Identification of a crystal with a target Fermi velocity among crystals that contain molybdenum

The question to be answered is which of 14 crystals that contain molybdenum has a Fermi velocity of 5.5 ×10⁵ m/s, within 0.2 ×10⁵ m/s. The Fermi velocity is calculated for one candidate at a time with PBE in VASP 6.6.1. All structures used here had been relaxed beforehand, with PBEsol. Below, each candidate is listed together with its known mean atomic mass.

| candidate | mean atomic mass (u) |
|---|---|
| WMo2 (Fmmm) | 125 |
| ReMo2 (Fmmm) | 126 |
| Mo2N (R-3m) | 69 |
| TaMoN2 (P-3m1) | 76 |
| Ti2AlMo (Heusler) | 55 |
| Co2RhMo (P4/mmm) | 79 |
| RuMo (R-3m) | 99 |
| MoC (zinc blende) | 54 |
| RuMo2 (CdI2 type) | 98 |
| ZnFeCuMo (P4mm) | 70 |
| TiMoH (Cm) | 48 |
| TaWMo2 (Heusler) | 139 |
| CoCuRhMo (I-4m2) | 80 |
| NbMoN (P3m1) | 68 |

For crystals that contain molybdenum, earlier results indicate that the Fermi velocity is mostly higher where the mean atomic mass is higher. This trend is used in choosing the next candidate.

Mo2N is calculated first. The result is 4.1 ×10⁵ m/s. A value below the target calls for a crystal with a higher mean atomic mass. The choice falls on RuMo2 (98 u), which yields 4.0 ×10⁵ m/s. The outcome for RuMo2 moves away from the target, so the mean atomic mass is seen to be an imperfect guide. The search is continued with the remaining candidates. As the result is too low, WMo2 is taken next, its mean atomic mass of 125 u being higher. The calculation gives 7.3 ×10⁵ m/s. As the result is too high, RuMo is taken next, its mean atomic mass of 99 u being lower. The calculation gives 5.7 ×10⁵ m/s. This crystal is therefore the one sought, and the search is ended.